This memo covers a search through 10 crystals that contain magnesium for a Debye temperature of 495.73 K, with a tolerance of 10.00 K. I run PBEsol calculations in VASP on one candidate at a time. The table below lists the volume per atom of each candidate from earlier calculations.

```
candidate    structure  volume per atom (Å³)
Mg2Zn3SeS4       I-4m2                  21.1
BaMgAg2P2O8      P-3m1                  12.4
CaMg3S4          Pm-3m                  18.8
Mg6Sb3As            Cm                  24.6
MgCdO2          P4/mmm                  11.6
Ca3MgGe2         Pn-3m                  28.1
Mg3CdSe2S2        Cmm2                  24.8
MgZnSe2            R3m                  24.2
MgZnCd4S6         P3m1                  23.5
Mg3BiAs           C2/m                  24.4
```

Earlier results for crystals that contain magnesium show that those with a larger volume per atom mostly have a lower Debye temperature. This relation guides the choice among the candidates.

1. The first calculation, for MgZnCd4S6, gives a Debye temperature of 243.13 K.
2. The value lies below the target, which points to a smaller volume per atom. The next candidate is MgCdO2, with 11.6 Å³, and it yields 501.62 K.

This crystal meets the criterion, so I stopped after two runs.